We search for the biaxial strain in the (0001) plane at which the density of Zn7Se3S4 (R3m) reaches 4.549 g/cm³ within 0.008 g/cm³, using MACE-MPA-0 calculations in MACE. The available settings are limited to -0.8, 0, +0.8 and +1.6 %.

Our starting point is 0 %, with a result of 4.499 g/cm³. We know that stretching a crystal usually lowers its density. As the present value is too low, the search continues with -0.8 % and obtains 4.551 g/cm³. This lies within the tolerance of the target, and the search ends here.